Using the unnamed code and PBEsol, the band gap is calculated for candidates from a set of 8 crystals that contain indium, one at a time, until a value within 0.040 eV of 1.110 eV is found. Table: formation energy of each candidate, taken from earlier calculations.

| candidate | formation energy (eV/atom) |
|---|---|
| In3Ni (Cu3Au type) | 0.202 |
| In2BiAs (I-42d) | −0.053 |
| BaIn2 (P4/nmm) | −0.489 |
| Ga2InAsP2 (Imm2) | −0.302 |
| Sc2Al2InN5 (R3m) | −1.228 |
| Cs2InAgCl6 (Fm-3m) | −1.455 |
| YAl3In2N6 (P3m1) | −0.748 |
| ScInN2 (Pmn2_1) | −0.842 |

For crystals that contain indium, earlier results indicate that formation energy and band gap mostly move in opposite directions: a higher formation energy goes with a smaller band gap. This relation is used to select candidates.

The search begins with Ga2InAsP2, which gives 0.675 eV.

Below target. Selecting a lower formation energy: YAl3In2N6, formation energy −0.748 eV/atom, result 1.106 eV.

The search is complete: the crystal sought has been identified after two runs.